Which of 8 crystals with the half-Heusler structure has a shear modulus of 47.9 GPa, to within 0.8 GPa? To answer this, the shear modulus is calculated for one candidate at a time, with MACE-MPA-0+D3(BJ) in MACE 0.3.16.

For each candidate, the mean nearest-neighbour distance is already known from previous calculations. These values are collected below.

```
candidate  mean nearest-neighbour distance (Å)
ZrPdSn                                   2.737
ZrNiSn                                   2.636
ZrPtSn                                   2.748
TiNiSi                                   2.383
TiNiGe                                   2.423
TaFeSb                                   2.538
ZrNiGe                                   2.529
TiNiSn                                   2.546
```

Among crystals with the half-Heusler structure, a larger mean nearest-neighbour distance has mostly gone together with a lower shear modulus in earlier results, and this is used to choose among the candidates.

The search begins with TiNiSn, for which the calculation gives 55.1 GPa. The result is above the target. We therefore move to a larger mean nearest-neighbour distance and take ZrPdSn (2.737 Å), which gives 47.7 GPa. This crystal meets the requirement, and the search is complete.